Which of 9 crystals that contain hydrogen has an exciton binding energy of 1.452 eV within 0.060 eV? Candidates calculated in turn with HSE06+BSE using VASP 6.6.1. Before the runs, all structures had been relaxed with rVV10. Earlier calculations give the following refractive index at 589 nm with excitons for the candidates.

<table>
<tr><th>candidate</th><th>refractive index at 589 nm, with excitons</th></tr>
<tr><td>H4CSN2 (P2_12_12)</td><td>1.97</td></tr>
<tr><td>H4CN2O (P2_12_12)</td><td>1.71</td></tr>
<tr><td>PbH9C3I (P2_1/m)</td><td>2.30</td></tr>
<tr><td>H3CF (P2_1/c)</td><td>1.48</td></tr>
<tr><td>H3CI (P2_1/c)</td><td>1.97</td></tr>
<tr><td>GeH9C3I (P2_1/m)</td><td>1.85</td></tr>
<tr><td>H3CBr (P2_1/c)</td><td>1.78</td></tr>
<tr><td>H3CCl (P2_1/c)</td><td>1.67</td></tr>
<tr><td>SnH9C3I (P2_1/m)</td><td>1.93</td></tr>
</table>

Among crystals that contain hydrogen, those with a higher refractive index at 589 nm with excitons have mostly had a smaller exciton binding energy in earlier results, so the search uses refractive index at 589 nm with excitons as a guide.

GeH9C3I first. Result 1.748 eV.

Above target. The next candidate, SnH9C3I, has a higher refractive index at 589 nm with excitons of 1.93 and returns 1.448 eV.

This crystal fits. No further candidates checked.